The task: find, among 8 crystals of four elements, a crystal whose mean nearest-neighbour distance is 2.04 Å, within 0.02 Å. Each candidate gets its own MACE-MPA-0 calculation in MACE. For each candidate, the table gives the known mean atomic mass.

| candidate | structure | mean atomic mass (u) |
|---|---|---|
| Li6AgBiO6 | R-3m | 32 |
| Mg3BeGe4P8 | C2 | 39 |
| Ba2TiNbO6 | P4/mmm | 51 |
| TiAl2Ni2W | Imm2 | 67 |
| AlGa2AsN2 | P3m1 | 45 |
| Ca2NbRuO6 | I4/m | 37 |
| Mn2CdFe4Pb | R-3m | 82 |
| Ni5Ru2Si2Ge2 | P3m1 | 63 |

Earlier results for crystals of four elements show that those with a higher mean atomic mass mostly have a larger mean nearest-neighbour distance. We use this to guide the choice.

We start with TiAl2Ni2W, whose mean nearest-neighbour distance comes out at 2.51 Å.

That is too high, so we turn to a crystal with a lower mean atomic mass: Li6AgBiO6, with 32 u. It gives 2.03 Å.

With this crystal the search is complete after two runs, since it is the one we are looking for.